Target: an effective electron mass of 0.21 mₑ, give or take 0.03 mₑ. Candidates: 8 crystals of space group R3. Method: r2SCAN+rVV10 in VASP, one crystal per run. Structure relaxation was done separately, with PBEsol. For every candidate, the minimum direct gap is available from earlier calculations. They are listed below.

```
candidate	minimum direct gap (eV)
Hf3Si3N8	3.21
Mg2TiGeO6	3.78
AlGaBi2O6	3.57
HfZn2SnO6	3.33
Zr3Si3N8	2.89
ScIn3O6	2.90
YIn3O6	2.72
GaIn3O6	2.13
```

For crystals of space group R3, earlier results point one way: a larger minimum direct gap mostly comes with a larger effective electron mass. The choice of candidate follows this. The first crystal calculated is HfZn2SnO6. Result: 0.31 mₑ. Too high, so we go to a smaller minimum direct gap: ScIn3O6 (2.90 eV), which gives 0.29 mₑ. Too high. So next a crystal with a smaller minimum direct gap: Zr3Si3N8, whose minimum direct gap is 2.89 eV. It gives 1.08 mₑ. The result for Zr3Si3N8 moved away from the target, against the rule of thumb. So the minimum direct gap is not all that counts. The search goes on. Since that is too high, we pick a crystal with a smaller minimum direct gap, namely GaIn3O6 at 2.13 eV. It gives 0.20 mₑ. This crystal meets the condition, and the search ends here.